Aim: find the strain along [11-20] under uniaxial stress at which GaP (wurtzite) has a minimum direct gap of 1.19 eV, within 0.01 eV, using rVV10 in VASP 6.6.1. The only available settings are -1.2, 0, +1.2 and +2.4 %.

First run at +2.4 %: 0.96 eV. The opening run took the outermost setting and fell short of the target. This leaves a single direction open. Moving to +1.2 % gives 1.07 eV.

A straight line through the last two runs reaches the target at about -0.1 %. The nearest available setting, 0 %, gives 1.19 eV. That meets the target: at 0 %, the result is 1.19 eV, after three runs.